We search for the thickness of a film with (010) faces at which the surface energy of TaVO5 (P2_1/m) reaches 0.735 J/m² within 0.010 J/m², computing each run with PBEsol in GPAW 26.7.0. The setup permits runs at 3.7, 5.6, 7.4 and 9.3 Å. No intermediate or further settings enter the calculation.

The first run, at 7.4 Å, gives 0.574 J/m².

This is too low, and one run does not show which way to go, so we make a second run at 3.7 Å. It gives 0.533 J/m².

The direction is wrong. We switch to the other side with a run at 9.3 Å, which yields 0.729 J/m².

That meets the tolerance, so no further run is needed.

We collect every run from the steps above in the following table, in the order of execution.

```
thickness (Å)  surface energy (J/m²)
7.4                            0.574
3.7                            0.533
9.3                            0.729
```